# Search over strain along [11-20] under uniaxial stress for a target band gap in YHSe (P-6m2)

The target is a band gap of 1.298 eV for YHSe (P-6m2), with a tolerance of 0.009 eV. We vary the strain along [11-20] under uniaxial stress and compute each setting with PBEsol in Quantum ESPRESSO 7.5. The setup permits runs at 0, +0.8, +1.6 and +2.4 %. No intermediate or further settings enter the calculation.

The first run, at 0 %, gives 1.360 eV. The first run uses the outermost setting and returns a value that is too high, so every remaining candidate lies on one side of it. The next run uses +1.6 % and gives 1.272 eV.

From a linear estimate through the last two points, the target lies at about +1.13 %. At the nearest setting, +0.8 %, we find 1.316 eV. The search ends without a match. Settings +0.8 % and +1.6 % sit next to each other and their results enclose 1.298 eV, yet both miss the tolerance. The nearer one is +0.8 % at 1.316 eV. Interpolating linearly between them gives roughly +1.13 %.